For AlGaAsN (P3m1), the strain along [0001] under uniaxial stress is varied until the calculated volume per atom equals 16.719 Å³ within 0.010 Å³. All runs use PBE in VASP. Calculations are available only at the settings -1.5, -0.75, 0, +0.75 and +1.5 %.

The first run, at 0 %, gives 16.584 Å³. It is established that stretching a crystal usually gives it more volume. Since the value so far is too low, the search moved to +0.75 %, where the calculation gave 16.649 Å³.

From the last two runs, a linear estimate puts the target at roughly +1.56 %. At +1.5 %, the nearest setting available, the result is 16.713 Å³. This is close enough to the target of 16.719 Å³, and the search stops.